At which biaxial strain in the (0001) plane does the mean nearest-neighbour distance of VCrBi2 (P-3m1) reach 2.8052 Å, within 0.0010 Å? Calculations with PBEsol in VASP 6.6.1 answer this. The available settings are limited to -0.8, 0, +0.8 and +1.6 %.

The run at −0.8 % comes first and gives 2.7798 Å.

So far the value was too low. The next setting, 0 %, lies on the side indicated by the fact that stretching a crystal usually moves its atoms apart. Its result was 2.7883 Å.

By a straight line through the two latest values, the target lies at about +1.59 %. At +1.6 %, the nearest setting, the result is 2.8059 Å.

This meets the target of 2.8052 Å within the tolerance, and the search stops after three runs.